### Finding the share of Si replaced by Ge that gives ZrHfCo4Si4 (Cmmm) a chosen density of states near the Fermi level

This section finds the share of Si replaced by Ge at which ZrHfCo4Si4 (Cmmm) has a density of states near the Fermi level of 0.59 states/eV per atom, within 0.01 states/eV per atom. The runs use PBE in VASP. The calculations cover only the settings 0, 25, 50, 75 and 100 %.

The search starts at 25 %. This gives 0.62 states/eV per atom.

The value is too high. The direction is not yet known. A second run at 0 % gives 0.58 states/eV per atom.

This meets the target of 0.59 states/eV per atom within the tolerance. The search is complete.

Interpolation between the runs puts the exact value of 0.59 states/eV per atom at about 6.2 %.